At which pressure does the density of GeSb2Te2Se2 (R-3m) reach 6.466 g/cm³, within 0.010 g/cm³? This was determined with MACE-MPA-0 calculations in MACE 0.3.16. At 0, 0.5, 1 and 2 GPa, and at no other setting, runs could be performed.

At 2 GPa, the initial value is 6.604 g/cm³.

It is known that pressure raises the density. With the current value too high, 1 GPa is chosen next and yields 6.471 g/cm³. With this value inside the tolerance, the search is complete.